Finding the biaxial strain in the (001) plane that gives Al2InAsP2 (I-4m2) its target in-plane stress

We want the biaxial strain in the (001) plane at which the in-plane stress of Al2InAsP2 (I-4m2) comes to −1.5 GPa, give or take 0.3 GPa, and we are finding it with PET-OMAD-S in UPET 0.3.1. Runs are only possible at -3, -1.5, +1.5 and +3 %.

We started at +3 % and got 2.8 GPa.

So far the result is too high. Since more stretching needs more tensile stress, we moved to −1.5 % next, and that gave −1.5 GPa.

That result falls inside the tolerance, which completes the search.